Selecting by effective electron mass from a set of crystals of three elements

The task is to find, among 11 crystals of three elements, one whose effective electron mass is 0.40 mₑ to within 0.03 mₑ. Each candidate is calculated in turn with PBE in CP2K 2026.2. The atomic positions and cell shapes come from an earlier relaxation with PBEsol. We start from known values. The minimum direct gap of each candidate has been calculated before, and the table shows the results.

| candidate | minimum direct gap (eV) |
|---|---|
| Ba4As2O (I4/mmm) | 0.674 |
| Mg3CdO4 (Pm) | 1.730 |
| MgZn7Te8 (Pm) | 1.334 |
| MgSc2Se4 (spinel) | 0.975 |
| Zn2TeSe (P2) | 0.491 |
| YGaN2 (P-3m1) | 0.625 |
| MgZn5Te6 (R3) | 1.308 |
| Al5C3N (P6_3mc) | 1.607 |
| Al2PbO4 (Ama2) | 3.961 |
| Si6SnC7 (R3m) | 2.409 |
| BaPS3 (P2_1/c) | 3.107 |

Earlier calculations on crystals of three elements show that the effective electron mass mostly increases with the minimum direct gap. This rule, which we apply only to crystals of three elements, guides the choice.

1. A calculation for YGaN2 comes first and yields 0.24 mₑ.
2. Since the value is too low, we look for a larger minimum direct gap. MgSc2Se4, at 0.975 eV, gives 0.41 mₑ.

We have found the crystal we were looking for, which ends the search.